Finding the biaxial strain in the (0001) plane that gives TaNbCN (P6_3mc) the wanted mean nearest-neighbour distance

We seek the biaxial strain in the (0001) plane at which TaNbCN (P6_3mc) attains a mean nearest-neighbour distance of 2.1694 Å to within 0.0010 Å, determining it through PBEsol calculations in VASP. It should be kept in mind that the available settings are limited to -1.6, -0.8, 0, +0.8 and +1.6 %.

A calculation at 0 % provides the starting value of 2.1818 Å. The result so far was too high, and since stretching a crystal usually moves its atoms apart, the next run used -0.8 %, which gave 2.1754 Å. Linear estimation from the two most recent results places the target near -1.55 %. The closest setting on offer is -1.6 %, where the result is 2.1697 Å. Since this meets the target of 2.1694 Å within the tolerance, the search ended here, having required three runs in all.

The runs described above are collected in the following table in the order in which they were carried out.

```
strain (%),mean nearest-neighbour distance (Å)
0,2.1818
-0.8,2.1754
-1.6,2.1697
```